### Finding a crystal with a wanted minimum direct gap among crystals that contain zirconium

This search goes through 14 crystals that contain zirconium to find one with a minimum direct gap of 5.592 eV, within 0.200 eV. The minimum direct gap is calculated with HSE06@PBE in GPAW, one candidate at a time. As a preparation step, all crystal structures were relaxed with PBE. As a starting point, the known mean atomic mass of every candidate is listed in the table below.

```
candidate,structure,mean atomic mass (u)
Ba4SrZr5O15,Cmmm,53
BaZrS3,Pnma,65
BaZrAl2O6,R32,38
Zr3HfSe8,Pmm2,90
NaLaZr2O6,I-42m,44
SrZrO3,I4/mcm,45
ZrO2,Pca2_1,41
CaZr2PbO6,Pmm2,53
ZrSiO4,C2,31
Zr3PtS8,R-3m,60
ZrHf2SiSe8,Cm,92
Zr3Ge3N8,R-3m,43
Li2ZrF6,P-31m,24
ZrSi3O8,R3m,25
```

Among crystals that contain zirconium, those with a higher mean atomic mass have mostly shown a smaller minimum direct gap in earlier results. That rule guides the choice here. To start, we calculate ZrSi3O8 and obtain 6.147 eV. The value lies above the target. A crystal with a higher mean atomic mass is therefore next: ZrSiO4, whose mean atomic mass is 31 u. It gives 6.416 eV. Here ZrSiO4 breaks the rule of thumb, since its result lies further from the target. This shows that mean atomic mass is not everything, so we keep searching. Because the result is too high, we choose ZrO2, whose mean atomic mass of 41 u is higher. Its result is 6.017 eV. That is too high, so next is a crystal with a higher mean atomic mass: SrZrO3, at 45 u. It gives 5.555 eV. This is the crystal we were looking for, so the search is finished.